**Adjusting pressure to reach a target density in CdTe (zinc blende)**

At which pressure does the density of CdTe (zinc blende) come to 6.091 g/cm³, to within 0.020 g/cm³? This question is addressed through PET-OMAD-S calculations carried out in UPET. It should be noted that results can be obtained only at 0, 1, 2, 3 and 4 GPa.

The initial run was made at 0 GPa and produced 5.815 g/cm³.

The value obtained so far is too low. Since pressure raises the density, the next run was made at 2 GPa, which gives 6.085 g/cm³.

This value agrees with the target of 6.091 g/cm³ within the tolerance, and the search ends here.